Matching a wanted Young's modulus within crystals that contain lithium

Among 12 crystals that contain lithium, we search for one whose Young's modulus is 107 GPa within 9 GPa. The candidates are calculated one by one with MACE-MPA-0+D3(BJ), using MACE 0.3.16. We start from results that are already available. Earlier calculations give the following values of mean nearest-neighbour distance for the candidates.

| candidate | structure | mean nearest-neighbour distance (Å) |
|---|---|---|
| LiScO2 | P4_12_12 | 1.955 |
| LiAuO | I4/mmm | 1.995 |
| CsLiTa2O6 | Fm-3m | 2.187 |
| Li2Mg2CO | R3m | 2.146 |
| Li2TaSbO6 | R3 | 1.986 |
| Li2ReCl6 | R-3 | 2.411 |
| Li2TaVO6 | R-3 | 1.919 |
| Li4GaIn3Se8 | R3m | 2.458 |
| Li4Sn2S5O | Cm | 2.240 |
| NaCa2LiSi2H2O8 | P1 | 1.613 |
| KNaLi2Te2 | Pccm | 2.933 |
| Li3NbTe3Se | R3m | 2.542 |

In crystals that contain lithium, as earlier results show, the Young's modulus mostly decreases as the mean nearest-neighbour distance becomes larger. This served as our guide in the search.

The search begins with Li2ReCl6. Its Young's modulus is 20 GPa. Too low, so we move to a smaller mean nearest-neighbour distance. The candidate LiAuO has 1.995 Å and gives 82 GPa. A linear estimate from the last two results gives a mean nearest-neighbour distance of about 1.827 Å. The closest remaining candidate is Li2TaVO6, at 1.919 Å. It gives 247 GPa. Too high, so we move to a larger mean nearest-neighbour distance. The candidate Li2TaSbO6 has 1.986 Å and gives 101 GPa. Li2TaSbO6 gives 101 GPa and meets the target after four runs.